We search 12 crystals of space group P1 for a band gap of 0.92 eV, within 0.10 eV. Each candidate needs its own calculation. These use r2SCAN in GPAW 26.7.0. These calculations start from structures relaxed with PBEsol.

The table below lists the candidates with their known mean atomic mass.

\begin{tabular}{lr}
\hline
candidate & mean atomic mass (u) \\
\hline
ScAl4Ga2InO12 & 30.0 \\
Ge2SnPbSe2S2 & 86.7 \\
Al2Ga4PN5 & 36.2 \\
GeSnSeS3 & 61.1 \\
Si3SnSe4S4 & 53.9 \\
Sc2TaNbO8 & 41.0 \\
Na4ZrSnSe6 & 64.6 \\
Si2As3PO14 & 26.8 \\
Al3In2BN6 & 33.8 \\
NaLiLa2Ti4O12 & 34.6 \\
AlGa2In2As5 & 77.1 \\
Si2AsP3O14 & 22.4 \\
\hline
\end{tabular}

The choice is guided by earlier results for crystals of space group P1. In those, the mean atomic mass and the band gap mostly move in opposite directions. A higher mean atomic mass therefore points to a smaller band gap.

Si2As3PO14 is calculated first. Its band gap is 3.48 eV.

The result is above the target. The next candidate should have a higher mean atomic mass. We take Na4ZrSnSe6, whose mean atomic mass is 64.6 u. It gives 0.97 eV.

The result is close enough to the target. This crystal is the answer.